The aim is to find the isotropic strain that brings the width of the top valence band of CdSe (zinc blende) to 2.09 eV within 0.02 eV. We calculate this with PBEsol in the unnamed plane-wave code. We compute this quantity only at -1.98, -0.3, 0 and +1.21 %.

A first calculation at 0 % gives 2.25 eV. A second run at -0.3 % gives 2.29 eV. It is needed because the first value is too high and one run does not show which way to move. A linear estimate from the last two runs puts the target near +1.20 %, so we run at +1.21 %, the closest available setting, and obtain 2.09 eV. The result meets the tolerance, and no further runs are needed.